Searching crystals of three elements for a given density

The task is to find, among 13 crystals of three elements, one whose density is 6.54 g/cm³ to within 0.50 g/cm³. Each candidate is calculated separately with PBEsol in the unnamed plane-wave code. For all candidates, the mean atomic mass is known in advance:

```
candidate  structure  mean atomic mass (u)
Co2WMo          Cmmm                 99.41
TiC2O6          C222                 18.65
GaAlAs2           Cm                 61.64
Hf3Si3N8          R3                 52.27
TaNiIr          Pnma                143.95
SnPbO3           R3m                 74.78
GaAu5P        P4/mmm                155.08
LaRu3Si2      P6/mmm                 83.05
TaSi4C5          R3m                 35.33
Cu4AuSn           C2                 94.98
CaMg3C8         Immm                 17.42
Pb4Bi2O       I4/mmm                180.39
Ti4C3N          R-3m                 30.19
```

Among crystals of three elements, a higher mean atomic mass mostly goes with a higher density, according to earlier results. We use this to choose the next candidate.

1. The first candidate is Co2WMo, with a density of 13.09 g/cm³.
2. The result is above the target. We therefore turn to a crystal with a lower mean atomic mass, namely TiC2O6 (18.65 u), and obtain 2.74 g/cm³.
3. A linear estimate based on the last two results points to a mean atomic mass of about 48.30 u. We take Hf3Si3N8, whose mean atomic mass of 52.27 u is closest among those left, and get 7.53 g/cm³.
4. The linear estimate from the last two results is a mean atomic mass of about 45.32 u. Of the crystals left, TaSi4C5, at 35.33 u, is nearest, and it gives 5.30 g/cm³.

To summarize the outcome: the wanted crystal should have a mean atomic mass between 35.33 u and 52.27 u, judging by the results and by the rule used throughout. None of the untried candidates lies there, so the search stops without a match. For reference, the closest value is 7.53 g/cm³, found for Hf3Si3N8.